Progress on adjusting biaxial strain in the (001) plane to bring the mean nearest-neighbour distance of Al5Ni2Ru3 (P2/m) to a target value

At which biaxial strain in the (001) plane does Al5Ni2Ru3 (P2/m) reach a mean nearest-neighbour distance of 2.501 Å, within 0.001 Å? We settle this with PBEsol calculations done in Quantum ESPRESSO 7.5. The calculations can be done at -0.75, 0, +0.75 and +1.5 % and at no other settings.

Our first calculation was done at 0 %. It gives 2.505 Å.

Our current value was too high. Physics helps here: stretching a crystal usually moves its atoms apart. That fixes the side of the next setting, -0.75 %, and the run there gave 2.501 Å. This lies close enough to the target value of 2.501 Å, so no further runs are needed.